### Share of As replaced by P needed to reach a target mean nearest-neighbour distance for GaAlAs2 (Cm)

At which share of As replaced by P does the mean nearest-neighbour distance of GaAlAs2 (Cm) reach 2.376 Å, within 0.003 Å? Calculations with PBEsol in VASP 6.6.1 answer this. Sampling is restricted to 0, 33.3, 66.7, 83.3 and 100 %, with nothing in between.

A first calculation at 33.3 % returns 2.402 Å. Since the value is too high and a single run cannot tell the direction, 0 % is tried next, giving 2.454 Å.

The last step led away from the target. Reversing to 83.3 % gives 2.368 Å. The target lies between the results at 33.3 % and 83.3 %, so 66.7 % is next. It gives 2.376 Å. This falls within the tolerance, so the search for 2.376 Å ends with four runs.

Run log, in chronological order:

| share replaced (%) | mean nearest-neighbour distance (Å) |
|---|---|
| 33.3 | 2.402 |
| 0 | 2.454 |
| 83.3 | 2.368 |
| 66.7 | 2.376 |